Sought: the biaxial strain in its plane that gives Mo2Se3S (single layer) a maximum zone-centre phonon frequency without LO shift of 341.26 cm⁻¹, within 0.20 cm⁻¹. All runs were made with CHGNet 0.3.0 in the chgnet package. No settings other than 0, +0.75, +1.5 and +2.25 % were considered in the calculations.

The value obtained in the first run, at 0 %, is 360.70 cm⁻¹. A value that was too high was obtained in the first run, which used one of the two extreme settings. The remaining candidates all lay on one side, and +1.5 % was taken next. The result was 341.67 cm⁻¹. The last step was in the right direction but insufficient, so the search is continued at +2.25 %, where 340.68 cm⁻¹ is obtained. Between the neighbouring settings +1.5 % and +2.25 % the result passes through the target 341.26 cm⁻¹, but neither setting gives a value within the tolerance. A straight line through the two results meets the target at about +1.81 %. The closer setting is +1.5 %, with 341.67 cm⁻¹.